We have 15 crystals that contain gallium and want the one with a minimum direct gap of 1.280 eV, allowing 0.050 eV. The minimum direct gap is calculated with r2SCAN+D3(BJ) in GPAW 26.7.0 for one candidate at a time.

The table below lists the mean nearest-neighbour distance for each candidate, taken from earlier calculations.

\begin{tabular}{lr}
\hline
candidate & mean nearest-neighbour distance (Å) \\
\hline
Ga6In2Se5S3 (P3m1) & 2.4579 \\
GaN (zinc blende) & 1.9610 \\
Ga2HgSe4 (I-4) & 2.4539 \\
GaIn3S4 (Pm) & 2.4442 \\
Ga2In2Se3S (Cm) & 2.5081 \\
GaInTe2 (P6\_3mc) & 2.6754 \\
Ga3As2P (P3m1) & 2.4030 \\
GaSe (R3m) & 2.4445 \\
GaIn3TeSe3 (Pm) & 2.5968 \\
Ga7InSe8 (P3m1) & 2.4701 \\
GaInS2 (P-6m2) & 2.4307 \\
Ga3SbP2 (I-4m2) & 2.4269 \\
Ga4AsP3 (P-4m2) & 2.3767 \\
AlGaSbAs (Pmm2) & 2.5168 \\
Al2Ga6TeSe7 (P3m1) & 2.4642 \\
\hline
\end{tabular}

Earlier results for crystals that contain gallium show that those with a larger mean nearest-neighbour distance mostly have a smaller minimum direct gap. We use this to guide the choice.

For Ga2HgSe4, our first candidate, the calculation gives 1.480 eV. Too high. Next is AlGaSbAs, whose mean nearest-neighbour distance is larger, at 2.5168 Å. Its result is 0.757 eV. The last two results, joined by a straight line, point to a mean nearest-neighbour distance of about 2.4713 Å. Among those left, Ga7InSe8 is closest at 2.4701 Å. It gives 1.284 eV. The result is within the tolerance, and this crystal is the one the search was after.